Which of 11 films that contain sodium has an electron affinity of 1.529 eV, within 0.060 eV? The electron affinity is calculated with PBEsol in the unnamed plane-wave code, one candidate at a time. For each candidate the band gap is already known from earlier calculations:

| candidate | crystal structure | film | band gap (eV) |
|---|---|---|---|
| Na2CeYSe4(010) | C2/m | 4.2 Å | 0.16 |
| Na2In3AgS6(010) | C2/m | 17.0 Å | 1.14 |
| Na2HfZnO4(010) | C2/m | 6.3 Å | 2.27 |
| Na3LiAgBr2Cl3(100) | Imm2 | 7.9 Å | 2.41 |
| Na3Ag2Cl5(010) | Immm | 11.0 Å | 2.05 |
| NaPN2(110) | I-42d | 7.0 Å | 2.90 |
| KNa2AsO4(100) | I-42m | 8.6 Å | 3.21 |
| Na2Be2O3(001) | P2_1/c | 4.9 Å | 2.98 |
| KNa2Cl3(010) | Immm | 14.8 Å | 4.93 |
| Na2PS3(110) | C2/m | 11.1 Å | 2.80 |
| BaNaP(10-10) | P-62m | 6.8 Å | 0.54 |

In films that contain sodium, as earlier results show, the electron affinity is mostly smaller where the band gap is larger. This points to which candidate to take.

The search starts with Na2CeYSe4(010), which gives 3.153 eV. To bring the value down, we pick a crystal whose band gap is larger: KNa2AsO4(100), at 3.21 eV. The result is 3.045 eV. The result is above the target. We therefore turn to a crystal with a larger band gap, namely KNa2Cl3(010) (4.93 eV), and obtain 1.506 eV. This is the crystal we were looking for, so the search ends here.